Calculations with rVV10 in the unnamed plane-wave code are made for one candidate at a time, to find which of 12 sheets that contain selenium has an electron affinity of 4.726 eV within 0.050 eV. Earlier calculations give the following values of the band gap for the candidates.

| candidate | form | band gap (eV) |
|---|---|---|
| GeSe | 3 layers | 1.002 |
| PtSnSe4 | single layer | 0.767 |
| WMoSe4 | 2 layers | 1.127 |
| Bi2Se3 | 2 layers | 0.884 |
| Mo5Te2Se8 | 2 layers | 1.060 |
| Cr2SiGeSe6 | 2 layers | 0.762 |
| ScSiSe3 | 2 layers | 1.226 |
| PbSeO3 | 3 layers | 2.816 |
| MgPSe3 | 3 layers | 1.895 |
| ZrSeS | 2 layers | 0.732 |
| PtGeSe2S2 | 2 layers | 0.873 |
| ZrHf2Se4S2 | 2 layers | 0.671 |

For sheets that contain selenium, a larger band gap has mostly been found together with a smaller electron affinity. The next candidate is chosen on this basis. As the first candidate, ZrHf2Se4S2 is calculated, and its electron affinity comes out as 5.177 eV. As the value is too high, WMoSe4 is calculated next, its band gap being larger at 1.127 eV. The result is 4.064 eV. A band gap of about 0.856 eV is estimated for the target by a straight line through the last two points. PtGeSe2S2, with 0.873 eV, comes nearest and yields 4.961 eV. With a straight line through the last two results, the target is placed at a band gap of about 0.940 eV. Of the candidates left, Bi2Se3 is nearest, at 0.884 eV, and the result is 4.604 eV. The search was stopped after four runs. A band gap between 0.873 eV and 0.884 eV is indicated for the wanted crystal, but none of the remaining candidates lies in that interval. The nearest value, 4.604 eV, was found for Bi2Se3.